### Locating a crystal of required band gap among crystals that contain aluminium

Which of 12 crystals that contain aluminium has a band gap of 0.88 eV, within 0.09 eV? The band gap is calculated with PBEsol in VASP 6.6.1, one candidate at a time.

The table below gives the mean nearest-neighbour distance of every candidate, taken from earlier calculations.

```json
[
  {"candidate": "Al3Rh2Ru", "structure": "P4/mmm", "mean nearest-neighbour distance (Å)": 2.5575},
  {"candidate": "Al3InAs2P2", "structure": "P3m1", "mean nearest-neighbour distance (Å)": 2.4366},
  {"candidate": "Al5B2P7", "structure": "R3m", "mean nearest-neighbour distance (Å)": 2.1948},
  {"candidate": "Al2Ga3InN6", "structure": "P31m", "mean nearest-neighbour distance (Å)": 1.9307},
  {"candidate": "TaAlO4", "structure": "C2/c", "mean nearest-neighbour distance (Å)": 1.8470},
  {"candidate": "AlGaIn3As4P", "structure": "Cm", "mean nearest-neighbour distance (Å)": 2.4856},
  {"candidate": "Al3GaB2Sb6", "structure": "P31m", "mean nearest-neighbour distance (Å)": 2.4382},
  {"candidate": "AlIn2Si3C3N3", "structure": "P31m", "mean nearest-neighbour distance (Å)": 1.8814},
  {"candidate": "Al5SbAsP3", "structure": "Pm", "mean nearest-neighbour distance (Å)": 2.4056},
  {"candidate": "Al2In2AsP3", "structure": "Pmm2", "mean nearest-neighbour distance (Å)": 2.4312},
  {"candidate": "YAl2Ga2InN6", "structure": "C2", "mean nearest-neighbour distance (Å)": 1.9763},
  {"candidate": "Al4P2TeSe", "structure": "Fmm2", "mean nearest-neighbour distance (Å)": 2.4645}
]
```

For crystals that contain aluminium, earlier results suggest that a larger mean nearest-neighbour distance usually comes with a smaller band gap, so the choice follows that trend.

For Al2In2AsP3, chosen first, the result is 1.21 eV. The value is too high. Moving to a larger mean nearest-neighbour distance, we calculate AlGaIn3As4P, whose mean nearest-neighbour distance is 2.4856 Å, and obtain 0.22 eV. Joining the last two results by a straight line gives a mean nearest-neighbour distance of about 2.4493 Å for the target. Among those left, Al3GaB2Sb6 is closest, at 2.4382 Å, and it gives 0.00 eV. With Al3GaB2Sb6, the value went in the wrong direction. The mean nearest-neighbour distance evidently does not decide the result on its own, and the search goes on. A candidate with a smaller mean nearest-neighbour distance should bring the value up. The next one is Al3InAs2P2, whose mean nearest-neighbour distance is 2.4366 Å, and it gives 0.83 eV. This crystal is the one sought, and the search ends.